Search over biaxial strain in the (11-20) plane for the density of TaNbCN (P3m1)

Target: density of 9.049 g/cm³ for TaNbCN (P3m1), within 0.010 g/cm³. Setting to vary: biaxial strain in the (11-20) plane. Calculations with PET-OMat-S in UPET. We can compute at -2.4, -1.2, 0, +1.2 and +2.4 % and at no other settings.

Started at +2.4 %. Result: 8.832 g/cm³. The result is too low. From physics, stretching a crystal usually lowers its density. So the search goes to +1.2 %. It gives 8.914 g/cm³. By a straight line through the last two points, the target lies at about −0.8 %. The run at −1.2 %, the closest setting available, gives 9.048 g/cm³. 9.048 g/cm³ at −1.2 %. Close enough to 9.049 g/cm³. Search finished after three runs.